The search covers 9 crystals of three elements, looking for one with a minimum direct gap of 2.23 eV, within 0.04 eV. Each candidate is calculated separately with r2SCAN in GPAW 26.7.0. Before these calculations, the crystal structures were relaxed with PBE. The mean atomic masses of all candidates are known from the start:

| candidate | mean atomic mass (u) |
|---|---|
| SnTeO4 (Cmmm) | 52 |
| Sr2FeH6 (Fm-3m) | 26 |
| AlGa2As3 (P3m1) | 65 |
| TiSi5C6 (P31m) | 22 |
| TiSi3O8 (P2/m) | 22 |
| Ga3As2P (Imm2) | 65 |
| AlCuTe2 (I-42d) | 86 |
| TiFe2Sn (Heusler) | 70 |
| KMgSb (P4/nmm) | 62 |

The search is guided by earlier results for crystals of three elements, in which a higher mean atomic mass usually came with a smaller minimum direct gap.

For AlCuTe2, the first candidate, the result is 1.49 eV.

The result lies below the target. We move to a crystal with a lower mean atomic mass, SnTeO4 (52 u), and get 1.99 eV.

Since the result is too low, the search turns to Sr2FeH6, whose mean atomic mass is lower at 26 u. Its result is 1.87 eV.

With Sr2FeH6, the result drifts away from the target instead of toward it, so factors besides mean atomic mass play a part. The search moves on. Since the result is too low, the search turns to TiSi5C6, whose mean atomic mass is lower at 22 u. Its result is 2.20 eV.

That is close enough to the target to end the search, after four runs, with this crystal.